Sought: the pressure at which the lattice parameter a of LiH (rock salt) reaches 3.77 Å, within 0.02 Å. This is answered by calculations with PBE in CP2K. Calculations are possible at 0, 5, 10 and 20 GPa and at no other setting.

At 0 GPa, the first result is 4.03 Å.

So far the result is too high. It is known that pressure usually shortens the lattice parameters. The next setting was therefore 10 GPa, which gave 3.78 Å. The target is reached within the tolerance, and the search is stopped.